We search 9 films with (0001) faces that contain oxygen for a surface energy of 2.453 J/m², within 0.040 J/m². Each candidate is calculated in turn with SevenNet-l3i5+D3(BJ) in SevenNet. Earlier calculations give the mean nearest-neighbour distance of each candidate. The table lists these values.

```
candidate     crystal structure    film  mean nearest-neighbour distance (Å)
La2O3(0001)               P-3m1   6.2 Å                                 2.42
AlGaO3(0001)                R-3   8.9 Å                                 1.86
Y2O3(0001)                 R-3c   7.5 Å                                 2.17
In2O3(0001)                R-3c   7.3 Å                                 2.08
GaInO3(0001)                R-3  18.8 Å                                 2.00
Ga2O3(0001)                R-3c   6.7 Å                                 1.88
ScInO3(0001)                R-3   4.8 Å                                 2.03
SiO2(0001)               P3_121   5.5 Å                                 1.58
Al2O3(0001)                R-3c   4.3 Å                                 1.75
```

Among films with (0001) faces that contain oxygen, earlier results link a larger mean nearest-neighbour distance to a lower surface energy in most cases. This guides the search.

1. For ScInO3(0001), the first candidate, the surface energy is 1.421 J/m².
2. This lies below the target. We therefore try SiO2(0001), whose mean nearest-neighbour distance is smaller, at 1.58 Å. Its result is 2.429 J/m².

The crystal matches the target within the tolerance. The search ends.